Using GPAW with LDA, I looked for the biaxial strain in the (0001) plane at which the density of Al2O3 (R-3c) came to 4.250 g/cm³, allowing a deviation of 0.010 g/cm³. I was limited to runs at -3.6, -2.4, -1.2 and 0 %, so no intermediate settings were tried.

The first run, at 0 %, gave 4.026 g/cm³. Since stretching a crystal usually lowers its density and the current value was too low, the next run went to -2.4 %. That run gave 4.170 g/cm³.

The last two runs, joined by a straight line, pointed to about -3.7 %. The closest setting I could use was -3.6 %, and it gave 4.246 g/cm³. That matched the target of 4.250 g/cm³ within the tolerance, so I stopped.